Among 13 crystals of space group I-42m, which reaches a band gap of 2.042 eV to within 0.100 eV? Calculations with the unnamed plane-wave code at the r2SCAN level, one crystal at a time, decide it. The table lists the mean nearest-neighbour distance of each candidate, taken from earlier calculations.

```
candidate   mean nearest-neighbour distance (Å)
MgCu2SiS4                                2.2223
Cu2HgSiSe4                               2.3813
Mg2GaAgSe4                               2.4855
AlAgHg2Se4                               2.5041
CaZr2PbO6                                2.1839
CdAg2SiSe4                               2.4298
Zr2HfSnO8                                2.0360
CdCu2SiTe4                               2.5955
KHf2BiO6                                 2.1827
Zr3HfSe8                                 2.6347
CaTi2PbO6                                2.0753
Re3P                                     2.4159
TiCdCu2S4                                2.3252
```

Earlier results for crystals of space group I-42m show that those with a larger mean nearest-neighbour distance mostly have a smaller band gap, which guides the choice.

1. For CaZr2PbO6, the first candidate, the result is 3.821 eV.
2. Too high. Next is CdAg2SiSe4, with the larger mean nearest-neighbour distance of 2.4298 Å, giving 0.779 eV.
3. By a straight line through the last two results, the target lies at a mean nearest-neighbour distance of about 2.3277 Å. The closest remaining crystal, TiCdCu2S4 (2.3252 Å), gives 0.870 eV.
4. Below the target, hence MgCu2SiS4 next, whose mean nearest-neighbour distance of 2.2223 Å is smaller. Result: 2.121 eV.

The target, 2.042 eV, is met within tolerance, so the search ends with this crystal after four runs.